On the biaxial strain in the (001) plane required for a prescribed volume per atom of ZrHf4W3C8 (Cm)

We determine the biaxial strain in the (001) plane at which the volume per atom of ZrHf4W3C8 (Cm) reaches 11.662 Å³ to within 0.020 Å³, using SevenNet-0 calculations performed with SevenNet. The available runs are restricted to settings of -2.4, -1.2, 0, +1.2 and +2.4 %.

A first calculation is made at +1.2 %, giving 11.882 Å³.

The value obtained so far is too high. Since stretching a crystal usually gives it more volume, the next run used -1.2 %, which gave 11.664 Å³. This value lies within the tolerance, and the search therefore ends after two runs.